The task is to find the biaxial strain in the (001) plane at which PtMo3 (Pm-3n) has an in-plane stress of -5.95 GPa, to within 1.00 GPa. The calculations use r2SCAN in VASP. Only the settings -2, -1, +1 and +2 % are available for runs.

At +1 %, the first calculation yields 5.32 GPa. The value so far is too high. Since more stretching needs more tensile stress, the next run uses -1 %. It gives -5.88 GPa. This falls within the tolerance. The search is complete after two runs.